To determine the strain along the line at right angles to a shortest lattice vector under uniaxial stress that gives Cu2WS4 (single layer) a band gap of 1.663 eV (within 0.005 eV), I performed calculations with PBEsol in CP2K. The available data are limited to the settings 0, +1, +2 and +4 %.

I started the search at 0 %, where the value comes out as 1.678 eV.
I began at one end of the range of settings, and the result there was too high. All remaining candidates lie on the opposite side, so the second run uses +2 %. It gives 1.640 eV.
On a linear estimate from the last two runs, the target lies at about +0.8 %. The next run was therefore at +1 %, which is as close as the settings allow, and it gives 1.663 eV.
This meets the target of 1.663 eV within the tolerance, which concludes the search.